For AlAgAs2P2 (C2), the pressure was varied to bring the lattice parameter a to 10.1733 Å, within 0.0050 Å. Each run was a PBEsol calculation in VASP 6.6.1. The only settings at which runs could be carried out were 0, 0.5, 1 and 1.5 GPa.

A first run was made at 0 GPa. It gave 10.2151 Å. At this point the value was too high. From physics, pressure usually shortens the lattice parameters. Following this, 0.5 GPa was run next and gave 10.1901 Å.

A straight line through the last two runs reached the target at about 0.84 GPa. The nearest available setting was 1 GPa, which gave 10.1630 Å. The results for 0.5 GPa and 1 GPa, two neighbouring settings, bracketed 10.1733 Å, but neither was close enough. The search therefore ended without a match. 1 GPa was the closest, giving 10.1630 Å, and a straight line between the two points crossed the target near 0.81 GPa.